Finding the biaxial strain in the (0001) plane that gives AlInAsP (P3m1) a wanted bulk modulus

We want the bulk modulus of AlInAsP (P3m1) to come to 63 GPa, within 1 GPa, by changing the biaxial strain in the (0001) plane. Calculations with PBEsol in Quantum ESPRESSO show when it does. The choice is limited to -0.75, 0, +0.75 and +1.5 %, the only settings at which runs can be made.

The search begins at 0 %, which gives 69 GPa. This is above the target, but one point does not give a direction. A second run at -0.75 % gives 73 GPa. Wrong direction. Going to the other side, at +1.5 %, gives 63 GPa. That is close enough to 63 GPa, so we stop.

For reference, the table gives every run in the order in which it was done.

```
strain (%)	bulk modulus (GPa)
0	69
-0.75	73
1.5	63
```